For KLaSn2O6 (P4/mmm), the biaxial strain in the (110) plane is adjusted until the density comes to 6.444 g/cm³, within 0.006 g/cm³. The density is calculated with LDA in Quantum ESPRESSO. Runs are available only at 0, +0.5, +1 and +1.5 %.

At 0 %, the first run gives 6.523 g/cm³. The last result was too high. The next setting was chosen on the side indicated by a known effect. That effect is that stretching a crystal usually lowers its density. With +0.5 %, the value is 6.483 g/cm³.

A straight line through the last two results meets the target near +0.99 %. The run at +1 % gives 6.443 g/cm³. The search finished after three runs. The last result is within the tolerance.